Among 9 crystals of space group Fm-3m that contain chlorine, one is sought whose bulk modulus lies within 0.8 GPa of 20.6 GPa. The bulk modulus is obtained candidate by candidate from PBE calculations in GPAW 26.7.0. The following table gives, for each candidate, the formation energy as found in earlier calculations.

| candidate | formation energy (eV/atom) |
|---|---|
| Cs2SnCl6 | −1.5824 |
| K2WCl6 | −1.3603 |
| Li6MnCl8 | −1.7022 |
| Li6NiCl8 | −1.6156 |
| Cs2PbCl6 | −1.4077 |
| Cs2WCl6 | −1.4218 |
| Na6CdCl8 | −1.7186 |
| Cs2NaLaCl6 | −2.2074 |
| Li6CdCl8 | −1.6989 |

In earlier results for crystals of space group Fm-3m that contain chlorine, those with a higher formation energy have mostly shown a lower bulk modulus. The search makes use of this.

The first candidate is Cs2PbCl6, with a bulk modulus of 8.5 GPa.

With the result below the target, Na6CdCl8 follows, having a formation energy of −1.7186 eV/atom, which is lower. Its result is 20.4 GPa.

The result falls within the tolerance of the target, so this is the crystal being sought.